Which of 11 crystals that contain silver has a maximum zone-centre phonon frequency without LO shift of 597.6 cm⁻¹, within 20.0 cm⁻¹? Candidates are calculated one after another with SevenNet-l3i5 in SevenNet.

Known values of the volume per atom from earlier calculations are collected for all candidates here.

\begin{tabular}{lrr}
\hline
candidate & structure & volume per atom (Å³) \\
\hline
Mg2Zn2AgAu & P-6m2 & 17.93 \\
In3Ag2AuSn2 & Pm & 24.65 \\
InCuAg2 & Pmm2 & 17.52 \\
CoAg2Ru & Heusler & 15.42 \\
Ag2PdGeO4 & I-4m2 & 12.65 \\
AgAu2Sb & P-6m2 & 20.25 \\
Ag2Sn2C3 & R3m & 15.96 \\
V2GaAg4Si & R-3m & 16.42 \\
Sr2AgAuO4 & C2/m & 16.30 \\
MnAg2Sn & Heusler & 18.79 \\
Ag3W & I4/mmm & 17.45 \\
\hline
\end{tabular}

Among crystals that contain silver, a larger volume per atom has mostly gone with a lower maximum zone-centre phonon frequency without LO shift in earlier results, and the search uses this to choose. V2GaAg4Si comes first. Its maximum zone-centre phonon frequency without LO shift is 189.7 cm⁻¹. With the result too low, Ag2PdGeO4 is chosen for its smaller volume per atom of 12.65 Å³. It returns 610.9 cm⁻¹. This is the crystal the search was looking for, found after two runs.